## Search for a target band gap on the k-point mesh among crystals that contain cobalt

The target was a band gap on the k-point mesh of 2.46 eV, within 0.10 eV, and the candidates were 13 crystals that contain cobalt. I calculated them one at a time with PBE+U in VASP. A gap below 0.1 eV counts as zero. Values of formation energy for all candidates were available from earlier calculations, as follows:

| candidate | structure | formation energy (eV/atom) |
|---|---|---|
| CsCoCuF5 | C2/c | −2.37 |
| TlCoAsO4 | C2/c | −1.50 |
| CoAgAsO4 | P2_1/c | −1.35 |
| Gd4Tb8Co5Bi | Immm | −0.25 |
| CoHgAs2O7 | C2/c | −1.43 |
| CsCoPtF5 | Imma | −2.19 |
| KCoCu2F7 | C2/c | −2.21 |
| K4CoNi3F12 | Im-3m | −2.67 |
| GdGa3Co2 | Cmcm | −0.44 |
| Rb3MgCo2F9 | P4/mmm | −2.92 |
| TiVCoO4 | Imma | −2.52 |
| Mn4CdCoO8 | F-43m | −1.78 |
| Li2CrCoF7 | C2/m | −2.85 |

Among crystals that contain cobalt, earlier results showed formation energy and band gap on the k-point mesh mostly moving in opposite directions: a higher formation energy usually meant a smaller band gap on the k-point mesh. This guided the choice.

My first pick was Mn4CdCoO8, with a result of 0.00 eV. The result fell short, so the next pick was Rb3MgCo2F9, which has a lower formation energy (−2.92 eV/atom). That gave 2.52 eV. The result was within the tolerance, so the search among the crystals ended here after two runs.